Here we search 14 films with (11-20) faces for a work function of 4.266 eV within 0.030 eV. We run WC calculations in SIESTA, one candidate after the other. Earlier calculations provide the mean nearest-neighbour distance for all candidates, listed here.

| candidate | crystal structure | film | mean nearest-neighbour distance (Å) |
|---|---|---|---|
| ZnSnTeC(11-20) | R3m | 5.7 Å | 2.11 |
| LuScBiSb(11-20) | R3m | 8.6 Å | 2.91 |
| BaAgAs(11-20) | P6_3/mmc | 6.8 Å | 2.81 |
| Bi(11-20) | R-3m | 13.7 Å | 3.05 |
| Sn2SbCl(11-20) | R-3m | 6.7 Å | 2.95 |
| MgGeSb2(11-20) | P3m1 | 6.6 Å | 2.68 |
| Al2NiAg(11-20) | R-3m | 4.2 Å | 2.52 |
| MgZn2N2(11-20) | P-3m1 | 5.0 Å | 2.05 |
| GaInBi2(11-20) | R-3m | 4.3 Å | 2.87 |
| MnBi(11-20) | NiAs type | 4.2 Å | 2.76 |
| CuBi(11-20) | NiAs type | 6.6 Å | 2.67 |
| Si3C(11-20) | R3m | 9.9 Å | 2.02 |
| NiAuPdSn(11-20) | P3m1 | 4.0 Å | 2.51 |
| NiRu(11-20) | R-3m | 5.2 Å | 2.45 |

Earlier results for films with (11-20) faces show that those with a larger mean nearest-neighbour distance mostly have a smaller work function. We use this to guide the choice.

We start with MgZn2N2(11-20). Its work function is 4.512 eV. Too high. We therefore choose NiRu(11-20), with a larger mean nearest-neighbour distance of 2.45 Å, and obtain 4.276 eV. So this crystal fits the target within the tolerance, and we stop here.